The question addressed here is which of 14 crystals that contain aluminium reaches a formation energy of -0.6340 eV/atom, with a tolerance of 0.0700 eV/atom. It is answered by calculating the formation energy with LDA in SIESTA 5.4.2, candidate by candidate. For all candidates, the mean atomic mass is available in advance, as shown below.

```
candidate            mean atomic mass (u)
Sc2AlGaInN5 (Imm2)                     37
Al2CuRu (Cmme)                         55
Al2NiRu (P4/mmm)                       53
AlAu2 (I4/mmm)                        140
AlGa2InAs4 (Cm)                        73
Al2Ga3InP3N3 (P31m)                    43
AlBSb2 (P-3m1)                         70
AlRuBi2O6 (I4/m)                       64
AlPtMo6 (Pm-3)                        100
Al2CuAsTe2 (I-4m2)                     75
AlBAs2 (P-3m1)                         47
AlIn2Sb3 (C222_1)                     104
Al2CuGeS5 (P3m1)                       39
AlCd2AgS4 (I-42m)                      61
```

Among crystals that contain aluminium, earlier results indicate that a higher mean atomic mass mostly goes with a higher formation energy. The choice of candidates follows this trend.

The initial calculation, for Al2CuRu, returns -0.5051 eV/atom. That is too high, so the next candidate has a lower mean atomic mass: AlBAs2, at 47 u. It gives 0.1692 eV/atom. For AlBAs2 the value moved in the wrong direction. This indicates that the mean atomic mass does not fully determine the result, and the search goes on. With the value too high, Sc2AlGaInN5 is chosen next for its lower mean atomic mass of 37 u. The calculation returns -1.4608 eV/atom. Linear estimation from the two latest results points to a mean atomic mass near 42 u. The remaining candidate closest to this is Al2Ga3InP3N3 (43 u), for which the result is -0.6210 eV/atom. This is close enough to the target of -0.6340 eV/atom, and the search concludes with this crystal after four runs.